Calculations with PBEsol in VASP 6.6.1 determine the pressure at which the change in volume per atom of AlAu2 (I4/mmm) comes to -2.36 %, within 0.30 %. The choice of setting is restricted to 4, 8, 12 and 16 GPa.

Starting at 12 GPa gives -6.33 %. Since the result is too low and the direction is not yet known, a second run at 4 GPa follows, giving -2.40 %. The target -2.36 % is met within the tolerance, which ends the search after two runs.